### Screening crystals that contain tin for a target bulk modulus

Which of 13 crystals that contain tin has a bulk modulus of 66 GPa, to within 3 GPa? Each candidate is calculated in turn with PET-OMat-S in UPET 0.3.1.

Each candidate's volume per atom is already known from earlier work and is given in the table below.

```
candidate	structure	volume per atom (Å³)
Sn4Se7S	R3m	27.355
TiReSnTe6	Cm	32.087
Si5Ge2Sn	Amm2	22.881
Fe2CoSn3	Cmmm	17.763
MgZnSn	half-Heusler	22.483
Ca3Y3Sn2	Pmmm	29.899
TaSiSn	P3_212	17.887
Mg2SnS3	P-3m1	20.299
Ge7Sn3	R3m	27.705
CdAg2SnTe2Se2	Aem2	32.067
Si4Ge3Sn	Fmm2	23.248
MgSnN2	P3m1	14.456
InCuAg4Sn2	Pm	20.025
```

Candidates are picked using a trend seen in earlier results for crystals that contain tin, where a larger volume per atom mostly goes with a lower bulk modulus. The search starts with TaSiSn, which gives 139 GPa. The value is above the target. The next candidate has a larger volume per atom: Ca3Y3Sn2, at 29.899 Å³, which gives 37 GPa. Drawing a straight line through the two latest results gives a volume per atom of about 26.484 Å³. Sn4Se7S, with 27.355 Å³, is the nearest of those remaining and gives 32 GPa. Contrary to the rule of thumb, Sn4Se7S takes the value further from the target. Evidently the volume per atom is not the only factor. As the result is too low, the search moves to a smaller volume per atom, choosing Mg2SnS3 (20.299 Å³). This gives 64 GPa. With this result the crystal sought has been found, and the search ends.